The aim here is to find the strain along the line at right angles to a shortest lattice vector under uniaxial stress at which the minimum direct gap of BiSbTe2Se (single layer) reaches 0.89 eV, to within 0.01 eV. This was done with calculations using PBE in VASP 6.6.1. For this part of the report, the only settings that could be modelled were 0, +0.8, +1.6 and +3.2 %.

The first run, at +0.8 %, gives 1.02 eV. The value is above the target, but with only one result the direction is unclear, so I tried +1.6 % next, which gives 0.99 eV. This is closer but still short of the target, so I moved further in the same direction to +3.2 %, which gives 0.89 eV. This meets the target: at +3.2 % the value is 0.89 eV, after three runs in total.

All the calculations mentioned so far are collected in the table below, in chronological order.

```
strain (%),minimum direct gap (eV)
0.8,1.02
1.6,0.99
3.2,0.89
```